Sought here is the pressure that gives Al2Ga3Sb5 (R3m) a mean nearest-neighbour distance of 2.640 Å within 0.005 Å. The values come from PBE in VASP 6.6.1. Runs are possible only at 0, 1.5, 3 and 6 GPa.

The search begins at 0 GPa, with a result of 2.693 Å.

It is known that pressure usually brings the atoms closer together. With the current value too high, that points to 3 GPa, and the run there gives 2.642 Å.

The target of 2.640 Å is met within the tolerance, and the search is complete after two runs.